For LiH (rock salt), we searched for the biaxial strain in the (111) plane at which the volume per atom equals 7.15 Å³ to within 0.02 Å³, using MACE-MPA-0+D3(BJ) as implemented in MACE 0.3.16. The setting can take only the values -3, -2, -1 and 0 %, and no other values were available for the calculations.

The first run, at −1 %, gives 7.29 Å³.

At this point the value is too high. It is known that stretching a crystal usually gives it more volume. Following this, we chose −2 %, which gives 7.16 Å³.

This is within the tolerance of the target, and the search ends here.